Using GPAW with r2SCAN, the ionisation energy is calculated for one candidate at a time, to find which of 11 films with (111) faces has a value of 8.1 eV, within 0.1 eV.

The table below lists the band gap of each candidate, taken from earlier calculations.

| candidate | crystal structure | film | band gap (eV) |
|---|---|---|---|
| Si(111) | diamond | 12.6 Å, H-capped | 1.19 |
| Rb2TeCl6(111) | Fm-3m | 12.2 Å | 2.86 |
| Mg2Si(111) | antifluorite | 14.6 Å | 0.72 |
| Rb2PtI6(111) | Fm-3m | 12.9 Å | 0.86 |
| Cs2ZrI6(111) | Fm-3m | 20.0 Å | 2.17 |
| BaCl2(111) | fluorite | 12.5 Å | 6.07 |
| Cs2TeI6(111) | Fm-3m | 20.1 Å | 1.70 |
| CaCl2(111) | fluorite | 3.8 Å | 5.69 |
| Cs2SnBr6(111) | Fm-3m | 6.2 Å | 2.26 |
| Cs2TeCl6(111) | Fm-3m | 12.1 Å | 2.97 |
| SrF2(111) | fluorite | 9.9 Å | 7.20 |

Earlier results for films with (111) faces show that those with a larger band gap mostly also have a higher ionisation energy. This was used to guide the choice of candidates.

1. Mg2Si(111) is calculated first, with a result of 3.3 eV.
2. The value is too low. The next choice is therefore BaCl2(111), which has a larger band gap of 6.07 eV, and its result is 7.4 eV.
3. A straight line through the two latest results points to a band gap near 6.98 eV. The remaining candidate closest to this is SrF2(111) (7.20 eV). The calculation yields 8.1 eV.

This matches the target of 8.1 eV within the tolerance, so the search among the crystals ends here.